The aim of this search is to identify, among 14 crystals of two elements, one whose mean nearest-neighbour distance equals 2.411 Å to within 0.050 Å. Each candidate was calculated individually with SIESTA at the AM05 level.

Known values of mean atomic mass for the candidates are collected in the table below.

| candidate | structure | mean atomic mass (u) |
|---|---|---|
| MnF2 | rutile | 31 |
| CaBi2 | Cmcm | 153 |
| MgO | rock salt | 20 |
| PbS | rock salt | 120 |
| Al3Ni2 | R-3m | 40 |
| CaCd | CsCl type | 76 |
| TiCu | Cmcm | 56 |
| RuSi2 | fluorite | 52 |
| Sc2O3 | R-3c | 28 |
| Ni3Ge | Cu3Au type | 62 |
| SnAs | rock salt | 97 |
| RuSi | P2_13 | 65 |
| W5Mo3 | R32 | 151 |
| YN | P6_3/mmc | 51 |

The choice of the next candidate draws on earlier results for crystals of two elements, in which a higher mean atomic mass was mostly accompanied by a larger mean nearest-neighbour distance.

1. The first calculation, for Ni3Ge, yields a mean nearest-neighbour distance of 2.494 Å.
2. As the result exceeds the target, we turned to YN, whose mean atomic mass is lower (51 u). The calculated value is 2.310 Å.
3. From the last two results, a linear estimate gives a mean atomic mass of approximately 57 u. Among the candidates not yet calculated, TiCu (56 u) is nearest, and its value is 2.557 Å.
4. The value lies above the target. The next candidate, RuSi2, has a lower mean atomic mass of 52 u and yields 2.439 Å.

This is the crystal sought, identified after four runs.